The question was at which biaxial strain in the (111) plane the volume per atom of Si (diamond) reaches 19.6 Å³, within 0.1 Å³. We answered it with rSCAN calculations in GPAW. Only the settings -1.5, 0, +1.5 and +3 % were available for the runs.

Starting at +3 %, we obtained 21.1 Å³. Because stretching a crystal usually gives it more volume and the last result was too high, the next setting followed directly: +1.5 %. Its run gave 20.6 Å³. A straight line through the last two runs reached the target at about -1.5 %. The nearest available setting was -1.5 %, which gave 19.7 Å³. This was within the tolerance, so the search ended after three runs.